## Using the biaxial strain in the (001) plane to reach a target maximum zone-centre phonon frequency without LO shift for AlAs (zinc blende)

In this example, the question is at which biaxial strain in the (001) plane the maximum zone-centre phonon frequency without LO shift of AlAs (zinc blende) reaches 346.01 cm⁻¹, within 0.50 cm⁻¹. To answer it, we run calculations with PBE in VASP 6.6.1. Keep in mind that runs can only be done at the following settings: -1, -0.5, 0, +0.5 and +1 %.

At -1 %, the first run comes out at 351.39 cm⁻¹. Because we started at an extreme setting and the result was too high, there is only one direction left to go. Next comes -0.5 %, which gives 348.72 cm⁻¹. Using a straight line through the two latest results, the estimate is about +0.01 %. The closest setting we can use is 0 %, and it yields 345.96 cm⁻¹. That is within the tolerance of the target, so the search is finished.